This search goes through 13 crystals of space group Cm to find one whose electronic permittivity is 6.05, within 0.20. Candidates are run one at a time with r2SCAN in the unnamed plane-wave code. Earlier calculations give the band gap of each candidate, listed in the table below.

\begin{tabular}{lr}
\hline
candidate & band gap (eV) \\
\hline
HfTiO4 & 3.52 \\
Ba3SrCaO5 & 2.75 \\
AlGa3Te2S4 & 2.43 \\
B2AsP & 1.24 \\
ZrHfTi2O8 & 3.80 \\
Sc3AlGaInN6 & 1.71 \\
La3YO6 & 4.30 \\
LaY3O6 & 4.50 \\
MgZn4S2O3 & 1.36 \\
Ga4Te2Se3S & 2.08 \\
CuAg2Se2C3SN3 & 2.16 \\
La4C4S3O & 2.28 \\
MgCdTeS & 1.72 \\
\hline
\end{tabular}

For crystals of space group Cm, earlier results suggest that the electronic permittivity is mostly lower when the band gap is larger. The choice of candidates follows this trend.

We start with ZrHfTi2O8, which gives 4.50.

Since the value is too low, we pick Ba3SrCaO5, whose band gap is smaller at 2.75 eV. The calculation gives 3.80.

Against the rule of thumb, Ba3SrCaO5 takes us further from the target. Clearly other factors matter besides the band gap, so the search continues. Since the value is too low, we pick B2AsP, whose band gap is smaller at 1.24 eV. The calculation gives 8.95.

Drawing a straight line through the last two results, we expect the target near a band gap of 2.09 eV. The closest remaining candidate is Ga4Te2Se3S at 2.08 eV, which gives 6.17.

This crystal therefore meets the target of 6.05, and the search is complete after four runs.